Which of the crystals that contain iron has the wanted density of states near the Fermi level?

Among 9 crystals that contain iron, we look for one with a density of states near the Fermi level of 1.4 states/eV per atom, within 0.1 states/eV per atom. The density of states near the Fermi level is calculated with PW91 using SIESTA, for one candidate after another. Each candidate's mean atomic mass is known in advance. The values are as follows.

| candidate | structure | mean atomic mass (u) |
|---|---|---|
| MnFe3 | Pmm2 | 56 |
| FePt | CsCl type | 125 |
| ZnCrFeNi | P4mm | 58 |
| Fe2Co2NiPd3 | P2/m | 76 |
| Fe2Ni | CdI2 type | 57 |
| Fe2Ni | I4/mmm | 57 |
| InFeO3 | P6_3/mmc | 44 |
| FePd | CsCl type | 81 |
| FeNi | P4/mmm | 57 |

Since earlier results for crystals that contain iron show that a higher mean atomic mass mostly goes with a higher density of states near the Fermi level, we can use the mean atomic mass to guide the choice.

First we calculate Fe2Co2NiPd3 and obtain 0.9 states/eV per atom. That is too low, so the next candidate should have a higher mean atomic mass: FePt, at 125 u. It gives 1.4 states/eV per atom. With this result the search ends: this crystal is the one that was looked for.